### The density of TiMoN2 (P3m1) as a function of biaxial strain in the (10-10) plane

Calculations with PET-MAD-S 1.6 in UPET were used to determine the biaxial strain in the (10-10) plane for which TiMoN2 (P3m1) reaches a density of 7.289 g/cm³, within 0.030 g/cm³. The available runs are restricted to -4.5, -3, -1.5 and 0 %, and intermediate settings were not computed.

Starting at 0 %, we obtain 7.207 g/cm³. Given that stretching a crystal usually lowers its density, a value that is too low points toward -3 %, and the run there gave 7.465 g/cm³. A linear estimate from the last two runs points to about -1.0 %. We used -1.5 %, as near to this as possible, and found 7.339 g/cm³. The neighbouring settings -1.5 % and 0 % bracket the target of 7.289 g/cm³, but both results fall outside the tolerance, and the search stops without a match. The nearest result is 7.339 g/cm³ at -1.5 %. Joining the two results by a straight line gives about -0.9 % for the target.